The aim is to find, by calculation with MACE-MPA-0+D3(BJ) in MACE 0.3.16, the pressure for which the lattice parameter a of BiSbTe3 (P3m1) equals 4.299 Å within 0.003 Å. Calculations are available at 0, 0.5, 1 and 2 GPa and at no other settings.

The first run, at 0 GPa, gives 4.327 Å. So far the result is too high. It is known that pressure usually shortens the lattice parameters, and this points the search toward 0.5 GPa. The value there is 4.312 Å. According to a straight line through the two most recent results, the target lies at about 0.93 GPa. Since the nearest setting available is 1 GPa, the next run is made there and gives 4.297 Å. That is close enough to the target of 4.299 Å, so no further run is needed.